Identifying a crystal with a specified density of states near the Fermi level among films that contain phosphorus

Among 11 films that contain phosphorus, one with a density of states near the Fermi level of 0.615 states/eV per atom within 0.020 states/eV per atom is sought. Each candidate is calculated separately using PBEsol in Quantum ESPRESSO. Earlier calculations provide the mean nearest-neighbour distance for all candidates, as listed below.

```
candidate       crystal structure                    film  mean nearest-neighbour distance (Å)
WP2(110)                     C2/m                   5.8 Å                                 2.36
MoP2(100)                    C2/m                   3.7 Å                                 2.42
ZrP2(010)                    Pnma                   7.0 Å                                 2.43
Nb2SiAsP2(100)                  –  8 Å, Si at the surface                                 2.39
Nb2PC(11-20)             P6_3/mmc                   8.2 Å                                 2.23
Co2P(001)                    Pnma                  13.1 Å                                 2.17
NiMoP2(11-20)            P6_3/mmc                   5.0 Å                                 2.25
FeCoP(001)                   Pnma                   6.5 Å                                 2.18
Ta2AsP(100)                  Imm2                  10.1 Å                                 2.49
Mn2AsP(010)                Pmc2_1                  17.7 Å                                 2.27
NbP(11-20)                WC type                   8.2 Å                                 2.47
```

For films that contain phosphorus, earlier results indicate that the density of states near the Fermi level is mostly lower when the mean nearest-neighbour distance is larger. This rule guided the next choice. The first candidate is FeCoP(001), with a density of states near the Fermi level of 0.832 states/eV per atom. The result is too high, so a crystal with a larger mean nearest-neighbour distance is chosen next: Mn2AsP(010), with 2.27 Å. It gives 0.573 states/eV per atom. A straight line through the last two results puts the target at a mean nearest-neighbour distance of about 2.26 Å. Of the candidates left, NiMoP2(11-20) comes nearest, with 2.25 Å, and it gives 0.398 states/eV per atom. The rule of thumb fails for NiMoP2(11-20), whose result is further from the target. So the mean nearest-neighbour distance is not the only relevant quantity. Since the value is too low, the next candidate should have a smaller mean nearest-neighbour distance. Nb2PC(11-20) (2.23 Å) is chosen and gives 0.621 states/eV per atom. With this result the search is complete: this crystal is the one required.